The question is which of 12 crystals that contain silicon has a band gap of 4.1 eV, within 0.2 eV. We calculate the band gap with G0W0@PBEsol in VASP, one candidate at a time. We did not relax the structures with the same method. They had been relaxed with PBE before these calculations. To guide the choice, the table gives the mean atomic mass of every candidate, which we already have.

| candidate | structure | mean atomic mass (u) |
|---|---|---|
| HfSiO4 | Cmmm | 45.10 |
| Zr2HfSiO8 | Pmm2 | 43.08 |
| TiSiO4 | Cmmm | 23.32 |
| Si5Ge | P3m1 | 35.51 |
| Si6GeSn | R3m | 44.98 |
| SiO2 | P3_221 | 20.03 |
| SiGe3N4O2 | P1 | 33.40 |
| Si3CO8 | Cmmm | 18.69 |
| ZrSiO4 | Cmmm | 30.55 |
| SiPbC2 | P3m1 | 64.83 |
| Y2Si2O7 | C2/m | 31.45 |
| ZrSiC2 | R3m | 35.83 |

We let earlier results guide the search. For crystals that contain silicon, those with a higher mean atomic mass have mostly shown a smaller band gap.

Our first calculation was for SiPbC2. Its band gap is 1.2 eV. Since the value is too low, we picked HfSiO4, which has a lower mean atomic mass of 45.10 u. The result is 3.7 eV. A straight line through the last two results puts the target at a mean atomic mass of about 41.94 u. Of the remaining candidates, Zr2HfSiO8 (43.08 u) comes nearest, and it gives 2.9 eV. For Zr2HfSiO8 the value went the wrong way, which shows that the mean atomic mass alone does not decide the outcome. Since the value is too low, we picked ZrSiC2, which has a lower mean atomic mass of 35.83 u. The result is 1.4 eV. Against the rule of thumb, ZrSiC2 takes us further from the target. Clearly the mean atomic mass is not the only factor. Since the value is too low, we picked TiSiO4, which has a lower mean atomic mass of 23.32 u. The result is 2.9 eV. The target lies higher, so we went to a crystal with a lower mean atomic mass: Si3CO8, at 18.69 u, which gives 4.0 eV. That matches the target of 4.1 eV within the tolerance, and the search ends after six runs.